Which of 11 crystals of space group C2 has a density of 7.70 g/cm³, within 0.20 g/cm³? The density is calculated for one candidate at a time, with MACE-MPA-0 in MACE 0.3.16. The mean atomic mass of each candidate is already known. It is listed below.

\begin{tabular}{lr}
\hline
candidate & mean atomic mass (u) \\
\hline
ZrHfSi2Ge2 & 78.5 \\
Si3GeO8 & 23.7 \\
KInP2O7 & 29.8 \\
Pd5PtC2 & 93.9 \\
Hf2NbAl3C6 & 50.2 \\
VZnAs & 63.7 \\
LaY3Ta2Nb2O16 & 50.4 \\
MgZn4CdTe6 & 97.0 \\
Ti7CrCN3 & 36.8 \\
Y2TaNbO8 & 48.3 \\
Zr2HfTiSi4O16 & 32.4 \\
\hline
\end{tabular}

Earlier results for crystals of space group C2 show that those with a higher mean atomic mass mostly have a higher density. This trend guided the choice of candidates.

The search starts with LaY3Ta2Nb2O16. The result is 6.39 g/cm³.

This falls short of the target. VZnAs is chosen next, since its mean atomic mass of 63.7 u is higher. The result is 7.23 g/cm³.

A straight line through the last two results puts the target at a mean atomic mass of about 71.1 u. Of the remaining candidates, ZrHfSi2Ge2 comes nearest, with 78.5 u. It gives 7.66 g/cm³.

The crystal meets the condition. The search took three runs.